We look among 11 crystals of three elements for one with an elastic constant C33 of 857 GPa, within 20 GPa. The elastic constant C33 is calculated for one candidate at a time, with PET-MAD-S 1.6 in UPET. Earlier calculations give the volume per atom of each candidate:

```
candidate         volume per atom (Å³)
GaAlSb2 (R3m)                   29.226
SrMgSe2 (R-3m)                  25.324
Cd4TeS3 (P3m1)                  27.535
Y2InAs3 (P-6m2)                 24.717
MgAg4Sb2 (R-3m)                 20.989
CaCd2As2 (P-3m1)                24.211
TaWGe4 (P4/mmm)                 15.496
IrWO6 (P4/mmm)                  13.441
NaSnSb (P6_3mc)                 31.270
GaB4N5 (R3m)                     6.897
Cd4HgTe5 (R3m)                  35.267
```

This trend holds for crystals of three elements in earlier results: a larger volume per atom mostly means a lower elastic constant C33. It guides the next choice.

The search begins with Cd4TeS3, which gives 82 GPa. Since the value is too low, we try GaB4N5. Its volume per atom of 6.897 Å³ is smaller. The result is 868 GPa. This crystal is the one sought, and the search stops.